We search 14 crystals of space group P4/mmm for a formation energy of -2.974 eV/atom, within 0.100 eV/atom, calculating one candidate at a time with PBEsol in VASP 6.6.1.

Earlier calculations already give the mean nearest-neighbour distance of each candidate, so we list them here.

| candidate | mean nearest-neighbour distance (Å) |
|---|---|
| CsZn4AsP2 | 2.583 |
| AlTlF4 | 1.987 |
| Mg4GeC | 2.515 |
| PdGeO2 | 2.130 |
| MnNi6Pd5 | 2.559 |
| Ba2CeSnO6 | 2.278 |
| HfNbGe2 | 2.638 |
| TaNbN2 | 2.188 |
| ZrHfN2 | 2.259 |
| Fe6CoNi5 | 2.475 |
| NiCu2Ru | 2.510 |
| Mg2ZnPt | 2.737 |
| MnSi2 | 2.330 |
| FeRu6Sb | 2.607 |

Among crystals of space group P4/mmm, a larger mean nearest-neighbour distance mostly goes with a higher formation energy, judging by earlier results. That guides our choice here.

We try PdGeO2 first and find -0.444 eV/atom. That lands too high. We choose AlTlF4, which has a smaller mean nearest-neighbour distance of 1.987 Å, and get -2.987 eV/atom. Here we find it: this is the crystal we are after.